Matching a set band gap within crystals that contain antimony

Candidates: 14 crystals that contain antimony. Target: a band gap of 3.6 eV, within 0.2 eV. Method HSE06@PBE, code GPAW, one candidate per run. All calculations start from structures previously relaxed with PBE. Each candidate's mean atomic mass is available in advance, as listed here.

```
candidate    structure  mean atomic mass (u)
TaSbO5            C2/m                 54.67
Ca4Sb2O         I4/mmm                 59.98
CaMg2Sb2         P-3m1                 66.44
Sr2TaSbO6         I4/m                 57.39
Al2In2SbAs3       Fmm2                 78.77
LiSbSe2             Cm                 71.66
Al2SbP            Ima2                 51.67
Al2SbAs             Cm                 62.66
Y2TaSbO8            P2                 50.71
BiSb3Te5Se          Cm                129.12
Al6Ga2SbP7          Cm                 39.99
SiSb2O7         P6_3/m                 38.36
Al6SbAs5          P3m1                 54.86
BaSrSb4O12        P2/m                 50.22
```

For crystals that contain antimony, previous results link a higher mean atomic mass to a smaller band gap in most cases, which informs the next choice.

Starting with CaMg2Sb2 gives a band gap of 1.4 eV.

To bring the value up, SiSb2O7 is taken next, with a lower mean atomic mass of 38.36 u. It gives 3.5 eV.

It matches the target of 3.6 eV. Search complete after two runs.